## Dependence of the volume per atom of MnCu2SnS4 (I-42m) on biaxial strain in the (001) plane

The question was at which biaxial strain in the (001) plane the volume per atom of MnCu2SnS4 (I-42m) comes to 20.773 Å³, within 0.010 Å³. We answered it with PET-OMat-S calculations in UPET 0.3.1. No setting other than 0, +0.75, +1.5 and +2.25 % is accessible to the calculations.

We started at 0 % and obtained 20.578 Å³. So far the result is too low. It is known that stretching a crystal usually gives it more volume. The search therefore moves to +0.75 %. There the value is 20.681 Å³. A linear estimate from the last two runs places the target near +1.42 %. We used the nearest available setting, +1.5 %, and obtained 20.768 Å³. This meets the tolerance. In total, the search required three runs.